The task: among 8 crystals of space group P2_1/m, find one with an effective electron mass of 0.74 mₑ, give or take 0.02 mₑ. Each candidate is calculated separately with PBEsol, using VASP 6.6.1. We start from the minimum direct gap of the candidates, which earlier calculations provide:

```
candidate   minimum direct gap (eV)
LaYO3                         4.107
Na2SiSnCO7                    3.235
LaScO3                        3.920
PbSO3                         3.267
LuScO3                        4.070
K2SiSnCO7                     3.320
Li2SiSnCO7                    3.329
GeSnO4                        1.657
```

Earlier results for crystals of space group P2_1/m show that those with a larger minimum direct gap mostly have a larger effective electron mass. We use this to guide the choice. The first candidate is PbSO3. Its effective electron mass comes out as 0.68 mₑ. Being below the target, the result points to a larger minimum direct gap. For Li2SiSnCO7 (minimum direct gap 3.329 eV), the calculation gave 0.61 mₑ. This time the rule of thumb failed: Li2SiSnCO7 took us further from the target. The minimum direct gap alone does not decide the outcome. Since the result is too low, LuScO3 comes next. Its minimum direct gap of 4.070 eV is larger. The calculation gives 1.16 mₑ. Too high a result points to a smaller minimum direct gap, and LaScO3, at 3.920 eV, is calculated next, yielding 0.74 mₑ. That matches the target of 0.74 mₑ, so the search ends with this crystal.